Matching a wanted density of states near the Fermi level within a set of crystals that contain manganese

Among 13 crystals that contain manganese, a crystal with a density of states near the Fermi level of 0.60 states/eV per atom, within 0.04 states/eV per atom, is sought. The candidates are calculated individually with optB86b-vdW in VASP.

Earlier calculations provide the volume per atom for every candidate, as given in the following table.

```
candidate,structure,volume per atom (Å³)
Mn3SnC,Pm-3m,11.60
MnCuSb,half-Heusler,18.29
Mn3GaCo3Sn,P4mm,12.55
KMnCu3S4,P-43m,20.90
Mn3GaCo3Si,P4mm,11.24
MnCo,WC type,10.17
Mn3Al,I4/mmm,12.10
MnMo,CsCl type,13.09
Mn2Co,Fmmm,10.75
MnFeNi6,P4/mmm,10.94
MnPtSb,half-Heusler,19.75
MnCo,CsCl type,11.28
MnPt,CsCl type,14.86
```

For crystals that contain manganese, previous results indicate that the density of states near the Fermi level is mostly lower where the volume per atom is larger. The choice of candidates is guided accordingly. Calculation begins with Mn3Al, which gives 0.99 states/eV per atom. The value lies above the target. Moving to a larger volume per atom, the next choice is MnMo (volume per atom: 13.09 Å³), with the result 1.49 states/eV per atom. Against expectation, MnMo gives a value further from the target. Volume per atom evidently does not decide the outcome alone, and the search proceeds. Being too high, the last result points to a larger volume per atom. KMnCu3S4, with 20.90 Å³, is calculated next and gives 0.60 states/eV per atom. This candidate satisfies the target within the tolerance, which completes the search after three runs.